At which biaxial strain in the (100) plane does the maximum atomic spin moment of Hf2TiCrN4 (Pmm2) reach 2.24 μB, within 0.01 μB? We answer this with LDA calculations in SIESTA. All structures had first been relaxed using PBEsol. Only the settings -1.6, -0.8, 0, +0.8 and +1.6 % can be used.

The search begins at −1.6 %, which gives 2.01 μB. The first run used a setting at one end of the range. Its result was too low. Only settings on one side remain, so the next run uses 0 %. It gives 2.14 μB. A linear estimate from the last two runs puts the target near +1.23 %. We run at +1.6 %, the closest setting, and get 2.25 μB. The result meets the target of 2.24 μB within the tolerance. The search ends after three runs.

All runs described above are listed here in order.

\begin{tabular}{lr}
\hline
strain (\%) & max. spin moment of an atom (μB) \\
\hline
-1.6 & 2.01 \\
0 & 2.14 \\
1.6 & 2.25 \\
\hline
\end{tabular}